We are looking for a crystal with a shear modulus of 46.7 GPa, give or take 2.0 GPa, among 12 crystals of space group P-3m1 that contain oxygen. Each candidate is calculated in turn with PBE, using the unnamed code. Values of formation energy already calculated for the candidates:

<table>
<tr><th>candidate</th><th>formation energy (eV/atom)</th></tr>
<tr><td>Ba2SrTi3O9</td><td>-3.1039</td></tr>
<tr><td>AlGaCu2O4</td><td>-1.6635</td></tr>
<tr><td>Ba3ZrNb2O9</td><td>-2.9803</td></tr>
<tr><td>ScGaCu2O4</td><td>-1.8113</td></tr>
<tr><td>Sr2MgNb2PbO9</td><td>-2.6369</td></tr>
<tr><td>Ba3ZrHf2O9</td><td>-3.3114</td></tr>
<tr><td>ScInCu2O4</td><td>-1.7360</td></tr>
<tr><td>ScGaAu2O4</td><td>-1.6546</td></tr>
<tr><td>CsScMo2O8</td><td>-2.4568</td></tr>
<tr><td>ScAlCu2O4</td><td>-2.1394</td></tr>
<tr><td>Ba3ZrSn2O9</td><td>-2.5595</td></tr>
<tr><td>ScAlAg2O4</td><td>-2.0518</td></tr>
</table>

As a guide: in earlier results for crystals of space group P-3m1 that contain oxygen, a higher formation energy usually came with a lower shear modulus.

A first run on Ba3ZrSn2O9 returns a shear modulus of 88.3 GPa. As the result is above the target, the next candidate should have a higher formation energy. ScGaAu2O4, at -1.6546 eV/atom, comes out at 47.2 GPa. This is within tolerance, so the answer is ScGaAu2O4, with 47.2 GPa against a target of 46.7 GPa. In all, two runs were needed.